Which of the 13 crystals that contain yttrium has a bulk modulus of 129.34 GPa, within 6.00 GPa, is found by calculating candidates in turn with SevenNet-0 in SevenNet 0.13.0. Previous calculations provide the mean nearest-neighbour distance of all candidates. They are collected in the following table.

| candidate | structure | mean nearest-neighbour distance (Å) |
|---|---|---|
| YBi2 | Cmce | 3.20 |
| YAs | rock salt | 2.92 |
| LuYV2O8 | I-4 | 1.85 |
| GdY3Ti4O12 | Pm | 2.09 |
| YZrHf2 | Pmm2 | 3.20 |
| Y4As3F3 | P2/m | 2.38 |
| YGa3N4 | Pm-3m | 2.25 |
| YAl7N8 | Cmmm | 2.00 |
| YSc4N5 | Immm | 2.25 |
| YAlN2 | P3m1 | 2.01 |
| La2LuY3O9 | P3m1 | 2.32 |
| KYF4 | R-3m | 2.32 |
| YTaGe2O8 | I-4 | 1.86 |

Among crystals that contain yttrium, a larger mean nearest-neighbour distance has mostly gone with a lower bulk modulus in earlier results. The search uses this as a guide.

We start with GdY3Ti4O12. The result is 165.61 GPa. Since the value exceeds the target, we move to a larger mean nearest-neighbour distance and take La2LuY3O9, whose mean nearest-neighbour distance is 2.32 Å. The result is 129.35 GPa. The tolerance is met, and the search ends with this crystal.